Objective: find the strain along [11-20] under uniaxial stress at which the density of SrIn2As2 (P6_3/mmc) reaches 5.545 g/cm³ within 0.006 g/cm³. Each run is an r2SCAN calculation in VASP. Runs are available only at the following settings: -3.6, -2.4, -1.2 and 0 %.

At 0 %, the calculated value is 5.426 g/cm³.

Because stretching a crystal usually lowers its density, and the value obtained so far is too low, the search moves to -2.4 %. This run gives 5.506 g/cm³.

A straight line through the two most recent results crosses the target at approximately -3.6 %. Calculated at -3.6 %: 5.543 g/cm³.

The result agrees with the target of 5.545 g/cm³ within the tolerance. The search is complete after three runs.